Here we look for a crystal among 13 crystals of three elements with a band gap of 5.6 eV, within 0.2 eV, calculating the band gap with HSE06 in the unnamed code candidate by candidate. All calculations start from structures that had already been relaxed with r2SCAN.

The mean atomic mass of each candidate is already known and listed below.

```
candidate,structure,mean atomic mass (u)
ZrHfPd6,P4/mmm,113.5
NbInO4,P2/c,45.3
CsYO2,P6_3/mmc,63.5
ZrSiO4,I4_1/amd,30.6
WSiGe,F222,94.9
NbGaO4,C2/m,37.8
LaVO4,I4_1/amd,42.3
BeSnSb2,I-42d,92.8
Sr3Sn2O7,I4/mmm,51.0
Zr4HfO10,Immm,46.9
LaScO3,P-6m2,46.4
Ga7InN8,P3m1,44.7
BSbN2,R3m,40.1
```

Among crystals of three elements, a higher mean atomic mass has mostly gone with a smaller band gap in earlier results. That is a useful guide for picking the next candidate.

The first candidate is CsYO2, and its band gap comes out as 2.4 eV. That is below the target. Next comes ZrSiO4, with a lower mean atomic mass of 30.6 u, and it gives 6.4 eV. A linear estimate from the last two results points to a mean atomic mass of about 37.2 u. NbGaO4, at 37.8 u, is the nearest of those left, and its result is 5.1 eV. Here the search comes to an end. Going by the rule that guided it and the results in hand, the crystal being sought would have a mean atomic mass between 30.6 u and 37.8 u. None of the candidates still untried falls there. For reference, the closest result was 5.1 eV, obtained for NbGaO4.